Using LDA in SIESTA, I look for the biaxial strain in the (001) plane at which the density of InAlSb2 (P-4m2) equals 5.16 g/cm³, within 0.01 g/cm³. Keep in mind that the calculations cover just -2.25, -1.5, -0.75 and 0 %. Values in between were not computed.

I begin with 0 %, which yields 5.12 g/cm³. With the value too low, I look at what we know: stretching a crystal usually lowers its density. This points me to -1.5 %, and that run gives 5.20 g/cm³. By a straight line through the two most recent points, the target lies at about -0.75 %. At -0.75 %, the closest setting I can use, I get 5.16 g/cm³. The result lies within the tolerance, so I am done after three runs.

I summarize the runs described so far in this table, keeping the order in which they were done.

```
strain (%)  density (g/cm³)
0                      5.12
-1.5                   5.20
-0.75                  5.16
```